I want the biaxial strain in the (11-20) plane at which the Young's modulus of SiC (wurtzite) reaches 415.5 GPa, within 2.0 GPa. I calculate it with PBEsol in Quantum ESPRESSO. I have no settings other than -1.6, -0.8, 0, +0.8 and +1.6 % to work with.

First run, at 0 %: 434.2 GPa. Too high, direction unknown. I try −0.8 % and get 442.2 GPa. A linear estimate gives about +1.87 %. I take +1.6 %, the nearest setting, and get 415.6 GPa. This is close enough to 415.5 GPa. The search ends after three runs.

For reference, I list the runs above in chronological order.

| strain (%) | Young's modulus (GPa) |
|---|---|
| 0 | 434.2 |
| −0.8 | 442.2 |
| 1.6 | 415.6 |